**Finding the biaxial strain in the (110) plane that gives YRh3B (Pm-3m) a target density**

For YRh3B (Pm-3m), we search for the biaxial strain in the (110) plane that gives a density of 8.985 g/cm³ within 0.020 g/cm³, using r2SCAN in VASP 6.6.1. The data set contains runs at 0, +1.5, +3 and +4.5 % only.

A first run at 0 % returns 9.296 g/cm³.
The current value is too high, and stretching a crystal usually lowers its density. The search therefore continues with +1.5 %, where it finds 9.137 g/cm³.
The last two runs, joined by a straight line, point to about +2.9 %. The closest available setting, +3 %, gives 8.972 g/cm³.
This value falls within the tolerance of the target, so the search ends here after three runs.